One of 11 crystals that contain tellurium with a maximum zone-centre phonon frequency without LO shift of 200.1 cm⁻¹, within a tolerance of 7.0 cm⁻¹, is sought. The candidates are calculated in turn with r2SCAN, using GPAW.

The mean atomic mass of each candidate is already known and is listed in the table below.

| candidate | mean atomic mass (u) |
|---|---|
| Cd2HgTe2Se (I-4m2) | 126.60 |
| Zn4TeSe3 (P-43m) | 78.25 |
| Hg2TeSe (R3m) | 151.94 |
| CdHg3TeS3 (P3m1) | 117.25 |
| HgTe (rock salt) | 164.09 |
| ZnCdTeSe (R3m) | 96.09 |
| Hg3Te2Se (I-4m2) | 155.99 |
| ZnTe (zinc blende) | 96.49 |
| Zn3CdTeS3 (P3m1) | 66.54 |
| Li2Te (antifluorite) | 47.16 |
| HgTe (wurtzite) | 164.09 |

Among crystals that contain tellurium, earlier results indicate that the maximum zone-centre phonon frequency without LO shift is mostly lower where the mean atomic mass is higher. The candidates are selected with this in mind. The search begins with Hg2TeSe, and its maximum zone-centre phonon frequency without LO shift is found to be 158.6 cm⁻¹. The value is too low. The next candidate is therefore Cd2HgTe2Se, whose mean atomic mass is lower, at 126.60 u, and for which 161.8 cm⁻¹ is obtained. A crystal with a lower mean atomic mass is needed because the last value is too low. The choice falls on ZnTe (mean atomic mass 96.49 u), which gives 175.6 cm⁻¹. To raise the result, a crystal with a lower mean atomic mass is required, and Zn4TeSe3, with 78.25 u, is selected. It gives 200.5 cm⁻¹. This crystal meets the target of 200.1 cm⁻¹ within the tolerance and is thus the one that was sought. The search required four runs.